# Search among crystals that contain zinc for a target band gap

Goal: find which of 12 crystals that contain zinc has a band gap of 1.43 eV, within 0.07 eV. Candidates are calculated one at a time with LDA in CP2K 2026.2. Relaxation of the structures was done earlier, with r2SCAN. The candidates and their known mean atomic masses are listed below.

```
candidate            mean atomic mass (u)
MgZn4O5 (Imm2)                      36.58
Zr6ZnSb2 (P-62m)                    95.14
Cu2ZnSnSe4 (I-42m)                  78.38
MgZnO2 (I4_1/amd)                   30.42
ScZn2Al2InO8 (C2/m)                 33.75
ZnCuGe2O6 (R3)                      37.02
ScZnInO4 (R3m)                      41.31
MgZn2Se3 (P3m1)                     65.33
MgZnIn4O8 (F-43m)                   48.35
Mg2ZnGe3S6 (P2/m)                   43.69
MgZn7Se2S6 (P3m1)                   52.02
ZnCu2GeTe4 (I-4)                    96.94
```

The choice is guided by earlier results for crystals that contain zinc: there, a higher mean atomic mass mostly means a smaller band gap.

The first candidate is ScZnInO4, with a band gap of 1.69 eV. Above target. The next candidate, MgZn7Se2S6, has a higher mean atomic mass of 52.02 u and gives 1.34 eV. The last two results, joined by a straight line, point to a mean atomic mass near 49.27 u. Among those left, MgZnIn4O8 at 48.35 u is closest, and it gives 1.44 eV. This crystal is therefore the one looked for. Search complete after three runs.